Which of 15 bismuth-doped crystals has a change in volume per atom of 1.236 %, within 0.200 %? The change in volume per atom is calculated for one candidate at a time with PBEsol in VASP 6.6.1. The distance to the site's neighbours of each candidate, known from earlier calculations, is listed below.

```
candidate,crystal structure,defect,mean distance to neighbours (Å)
PbSe,rock salt,"Bi-doped, cell of 32 atoms",2.99
MgZnCd3Te5,R3m,"Bi-doped, cell of 30 atoms",2.81
ZrHfO4,Cmmm,"Bi-doped, cell of 24 atoms",2.21
Si5GeN8,I-4,"Bi-doped, cell of 28 atoms",2.19
Zr3SiO8,Cmmm,"Bi-doped, cell of 24 atoms",2.23
MgO2,Pa-3,"Bi-doped, cell of 48 atoms",2.34
ZnSnP2,I-42d,"Bi-doped, cell of 32 atoms",2.68
SiSn,P3m1,"Bi-doped, cell of 24 atoms",2.88
Si5Sn,P3m1,"Bi-doped, cell of 24 atoms",2.64
BaSnF6,R-3,"Bi-doped, cell of 32 atoms",2.14
Li3Pb,Fm-3m,"Bi-doped, cell of 32 atoms",2.86
ZrHfTi2O8,Imm2,"Bi-doped, cell of 36 atoms",2.19
Pb4Se3S,Pm-3m,"Bi-doped, cell of 32 atoms",2.97
Zn2TeSe,P-4m2,"Bi-doped, cell of 32 atoms",2.62
ZnCd2Hg2Te5,R3m,"Bi-doped, cell of 30 atoms",3.03
```

Among bismuth-doped crystals, a larger distance to the site's neighbours has mostly gone with a smaller change in volume per atom in earlier results. The choice of candidates follows this rule.

Starting with Bi-doped Li3Pb, the result is 0.209 %. Too low, so the search turns to a smaller distance to the site's neighbours, choosing Bi-doped ZnSnP2 (2.68 Å), which gives 1.224 %. This crystal meets the criterion, and the search concludes after two runs.